### The biaxial strain in the (0001) plane that gives SiGe (R-3m) a chosen minimum direct gap

The target is a minimum direct gap of 0.717 eV for SiGe (R-3m), within 0.030 eV. The setting to vary is biaxial strain in the (0001) plane. Each run uses HSE06 in VASP. The crystal structures were relaxed beforehand with PBE. The settings at which a calculation may be performed are restricted to -2, -1, 0, +1 and +2 %.

The first run is at 0 %. It gives 1.080 eV. The value is above the target. The direction is not yet known. A second run at -2 % gives 1.268 eV. The last change moved away from the target. The next run goes the other way, to +2 %. It yields 0.719 eV. The target is met within the tolerance. That ends the search after three runs.